At which biaxial strain in the (001) plane does AlGaIn2O6 (Cm) have a strain normal to the plane of −0.9 %, within 0.2 %? Calculations with PBEsol in VASP provide the answer. Runs exist for -2, -1, +1 and +2 % and for no other settings, so the question has to be answered on this grid.

A first calculation at +2 % yields −1.7 %.

As a crystal that is stretched in a plane usually gets thinner across it, and the present value is too low, the search moves towards +1 %. With this setting we obtain −0.9 %. Since this lies within the tolerance, no further runs are needed. In total the search took two runs.